## Reaching a target mean nearest-neighbour distance in Zr2Hf3N5 (R-3m) by varying the biaxial strain in the (0001) plane

Which biaxial strain in the (0001) plane gives Zr2Hf3N5 (R-3m) a mean nearest-neighbour distance of 2.263 Å, within 0.002 Å? We find out by calculation with PBE in the unnamed code. Runs are available only at -2, -1, 0, +1 and +2 %.

The first run, at 0 %, gives 2.271 Å.

So far the value is too high. We know that stretching a crystal usually moves its atoms apart. The search therefore moves to −2 %. The result is 2.254 Å.

By a linear estimate, the target lies at about −0.9 %. The nearest setting available is −1 %, which yields 2.262 Å.

This meets the target within the tolerance. The search took three runs.